Among 10 sheets that contain manganese, a crystal with a maximum atomic spin moment of 2.59 μB, within 0.08 μB, is sought. Calculations with PBEsol in GPAW 26.7.0 are carried out for one candidate after another. For each candidate, the density of states near the Fermi level had already been calculated. These values are collected in the table below.

\begin{tabular}{lr}
\hline
candidate & DOS within 0.2 eV of the Fermi level (states/eV per atom) \\
\hline
Mn2P2Te3S3 & 0.381 \\
MnFeTe2 & 0.611 \\
MnFeP2S6 & 0.799 \\
MnFeP2Te6 & 0.385 \\
MnS & 0.704 \\
ZrMnPTe2 & 0.498 \\
MnCrS2Br2 & 0.452 \\
Mn2FeO6 & 0.599 \\
MnPSe3 & 0.419 \\
MnBrO & 0.359 \\
\hline
\end{tabular}

Among sheets that contain manganese, a higher density of states near the Fermi level has mostly been found together with a smaller maximum atomic spin moment in earlier results, and the selection was guided accordingly.

1. The search begins with ZrMnPTe2, which gives 1.75 μB.
2. With the result too low, MnBrO is taken next, as its density of states near the Fermi level of 0.359 states/eV per atom is lower. It gives 3.64 μB.
3. The straight line through the two latest results indicates a density of states near the Fermi level of about 0.436 states/eV per atom. Among those left, MnCrS2Br2, at 0.452 states/eV per atom, is nearest. It yields 3.45 μB.

Outcome of the search: no match found. The interval from 0.452 states/eV per atom to 0.498 states/eV per atom in density of states near the Fermi level was pointed to by the data and by the selection rule, and no untried candidate is located there. The closest value, 1.75 μB, belongs to ZrMnPTe2.